**Tuning the density of Sn (I4_1/amd) by pressure**

The pressure at which the density of Sn (I4_1/amd) equals 11.11 g/cm³ within 0.20 g/cm³ is sought. Calculations are carried out with PBEsol in the unnamed code. Runs are possible at the following settings only: -2, -1, 0, 1.8, 4.2, 4.5, 9, 18, 30 and 60 GPa.

The initial setting is 0 GPa, for which the calculation gives 7.34 g/cm³.

The next setting is 1.8 GPa, since the value so far is too low and pressure raises the density. The run with 1.8 GPa returns 7.56 g/cm³.

A straight line through the last two runs reaches the target at about 30.85 GPa. The nearest available setting, 30 GPa, is used next and gives 9.66 g/cm³.

A linear estimate places the target at about 49.47 GPa. Since 60 GPa is the nearest setting available, the next run is made there, with a result of 10.98 g/cm³.

The search therefore ends, the target of 11.11 g/cm³ having been reached within the tolerance after four runs.

All runs described above are listed in the table below in the order in which they were carried out.

| pressure (GPa) | density (g/cm³) |
|---|---|
| 0 | 7.34 |
| 1.8 | 7.56 |
| 30 | 9.66 |
| 60 | 10.98 |